# Finding the pressure at which RuSi (P2_13) reaches a target density

We determine at what pressure the density of RuSi (P2_13) comes to 8.41 g/cm³ within a tolerance of 0.01 g/cm³. The calculations are carried out with PBEsol in VASP 6.6.1. Runs are available at 0, 1.5, 3, 4.5 and 6 GPa and at no other setting.

At 0 GPa, the starting point of the search, the result is 8.31 g/cm³. As the current result is too low and pressure raises the density, the search continues on the side this indicates, with 1.5 GPa. That run gives 8.36 g/cm³. A straight line through the last two runs reaches the target at about 3.0 GPa. The nearest available setting is 3 GPa, and there the calculation gives 8.41 g/cm³. The target of 8.41 g/cm³ is thus met within the tolerance, which concludes the search.

For reference, all runs are summarized below in the order in which they were made.

```
pressure (GPa)  density (g/cm³)
0                          8.31
1.5                        8.36
3                          8.41
```